This section determines the share of P replaced by As that gives Ga2InP3 (Cm) a volume per atom of 21.907 Å³, within 0.100 Å³, from r2SCAN calculations in VASP. The available settings are limited to 0, 16.7, 50, 83.3 and 100 %.

Our starting point is 100 %, with a result of 24.587 Å³. Since the first run starts from the edge of the range and gives too high a value, the search can only move one way. The run with 50 % follows and gives 23.228 Å³. The last two runs define a straight line that meets the target at about 1 %. We therefore calculate at 0 %, the nearest option, which gives 21.906 Å³. The result meets the target of 21.907 Å³ within the tolerance, so the search stops after three runs.